**Finding the share of Ta replaced by Nb that gives TaC (rock salt) a chosen Young's modulus**

Using UPET 0.3.1 with PET-OMat-S, we search for the share of Ta replaced by Nb at which TaC (rock salt) reaches a Young's modulus of 421 GPa, within 4 GPa. Calculations are available only at the following settings: 0, 25, 50, 75 and 100 %.

Our starting point is 100 %, which gives 382 GPa.

Since the first run already sat at one end of the range of settings and its value was too low, the remaining candidates all lie on one side of it. Of these, 50 % comes next, and it gives 423 GPa.

This is within the tolerance of the target, so the search ends here.